A crystal with a given mean nearest-neighbour distance among crystals of space group C2/m

Calculations with WC in SIESTA are run on 16 crystals of space group C2/m, one after the other, until one has a mean nearest-neighbour distance of 2.0600 Å within 0.0400 Å.

Known values of the mean atomic mass for all candidates:

| candidate | mean atomic mass (u) |
|---|---|
| NaCu3Ru2S6 | 51 |
| LuScO3 | 54 |
| PbSbS2Br | 95 |
| Al3Sn | 50 |
| Hf3Ti4N7 | 59 |
| Pd3Sb4 | 115 |
| Ge5Sn2S7 | 59 |
| Ta5Ag3 | 154 |
| Ba4ZrSnO8 | 63 |
| Cs4NiPdSb4 | 118 |
| Ba2TaBiO6 | 76 |
| Cs4NiPdBi4 | 153 |
| ZrHf4TiN6 | 78 |
| Cs4NiPdAs4 | 100 |
| KNbO3 | 36 |
| Y2ScAlO6 | 35 |

The choice is guided by earlier results for crystals of space group C2/m. In these, the mean nearest-neighbour distance is mostly larger where the mean atomic mass is higher.

The search begins with Al3Sn. The calculated mean nearest-neighbour distance is 2.8669 Å.

This is too high. A crystal with a lower mean atomic mass is next: Y2ScAlO6, with 35 u. It gives 1.9856 Å.

A straight line through the last two results puts the target at a mean atomic mass of about 36 u. Of those left, KNbO3 is nearest, with 36 u. It gives 2.0928 Å.

That is within the tolerance, so this crystal is the one sought. The search took three runs.